Which of the crystals with the wurtzite structure has the wanted maximum zone-centre phonon frequency without LO shift

Which of 10 crystals with the wurtzite structure has a maximum zone-centre phonon frequency without LO shift of 270.0 cm⁻¹, within 10.0 cm⁻¹? To find out, the maximum zone-centre phonon frequency without LO shift is calculated with MACE-MPA-0 in MACE 0.3.16 for one candidate at a time. Earlier calculations provide the bulk modulus of every candidate. These values are collected in the following table.

| candidate | bulk modulus (GPa) |
|---|---|
| MgTe | 34.4 |
| MgSe | 47.9 |
| GaP | 81.0 |
| GaAs | 65.8 |
| SnC | 118.7 |
| MgO | 120.3 |
| MgS | 54.7 |
| GeSn | 52.9 |
| SiC | 217.8 |
| CdS | 51.1 |

For crystals with the wurtzite structure, earlier results indicate that the maximum zone-centre phonon frequency without LO shift is mostly higher where the bulk modulus is higher. The choice of candidates follows this trend.

1. We begin with SnC, whose maximum zone-centre phonon frequency without LO shift comes out at 488.3 cm⁻¹.
2. To bring the value down, the next candidate is MgS, with a lower bulk modulus, namely 54.7 GPa. Its result is 315.3 cm⁻¹.
3. A straight line through the last two results puts the target at a bulk modulus of about 37.9 GPa. Of the candidates left, MgTe comes nearest, at 34.4 GPa, and it gives 241.3 cm⁻¹.
4. Drawing a straight line through the last two results, we expect the target near a bulk modulus of 42.3 GPa. The closest remaining candidate is MgSe (47.9 GPa), which yields 262.3 cm⁻¹.

This is close enough to the target of 270.0 cm⁻¹, so this is the crystal we set out to find.